There are 11 crystals that contain nitrogen to choose from. We look for one with a shear modulus of 45 GPa, within 5 GPa. The shear modulus is calculated with PET-OMat-S in UPET 0.3.1, one candidate at a time.

The table below lists the formation energy of each candidate from earlier calculations.

\begin{tabular}{lrr}
\hline
candidate & structure & formation energy (eV/atom) \\
\hline
ScGaInBN4 & P2/m & -0.510 \\
Y2Sc2InN5 & Cm & -1.403 \\
ZrHf2W3N6 & P-6 & -1.081 \\
Y3Sc2InN6 & P3m1 & -1.472 \\
TiVN2 & P4/mmm & -1.391 \\
TaW2N3 & R32 & -0.566 \\
In5As2N3 & I-4m2 & 0.090 \\
Mg2Mn2N & P4/mmm & -0.004 \\
ZrHf2Ti3C2N4 & Amm2 & -1.497 \\
CaCN2 & R-3m & -0.980 \\
Sc3AlIn2N6 & Cm & -1.027 \\
\hline
\end{tabular}

We know something about crystals that contain nitrogen from earlier results. When their formation energy rises, their shear modulus mostly falls. So a candidate with a higher formation energy likely has a lower shear modulus.

1. ZrHf2Ti3C2N4 is calculated first. Its shear modulus is 161 GPa.
2. The result is above the target. The next candidate should have a higher formation energy. We take ScGaInBN4, whose formation energy is -0.510 eV/atom. It gives 42 GPa.

The value agrees with 45 GPa within the tolerance. So this crystal is the one we wanted.